Among 8 crystals with the rock-salt structure, the search is for a crystal with a band gap of 5.9 eV, allowing 0.2 eV. Each candidate's band gap is computed in turn with B3PW91 in PySCF. The atomic positions and cell shapes come from a prior relaxation at the r2SCAN level.

As a guide, the following table gives the mean atomic mass of each crystal, already known.

| candidate | mean atomic mass (u) |
|---|---|
| SnTe | 123.16 |
| KBr | 59.50 |
| BaSe | 108.15 |
| BaS | 84.70 |
| KCl | 37.27 |
| BaTe | 132.47 |
| KI | 83.00 |
| PbSe | 143.09 |

In crystals with the rock-salt structure, as earlier calculations show, a higher mean atomic mass mostly coincides with a smaller band gap. The search takes this tendency as its guide.

Calculated first, KI has a band gap of 5.3 eV. Too low, then. Moving to a lower mean atomic mass leads to KBr (59.50 u), for which the calculation returns 5.9 eV. This is the crystal the search was meant to find, and it took two runs to reach it.